At which biaxial strain in the (001) plane does the volume per atom of Fe2Ni5Pt (Cmmm) come to 11.32 Å³, within 0.01 Å³? Runs with PBEsol in VASP 6.6.1 were made to find out. Only the settings 0, +0.5, +1 and +1.5 % were available for the runs.

The run at +0.5 % came first and gave 11.34 Å³. Because stretching a crystal usually gives it more volume and the value so far was too high, the setting 0 % was tried next. It gave 11.29 Å³. Neither 0 % nor +0.5 %, adjacent among the available settings, gave a result within the tolerance, although 11.32 Å³ lay between their results. Interpolating linearly between the two suggested about +0.30 %. The better result came from +0.5 %, with 11.34 Å³.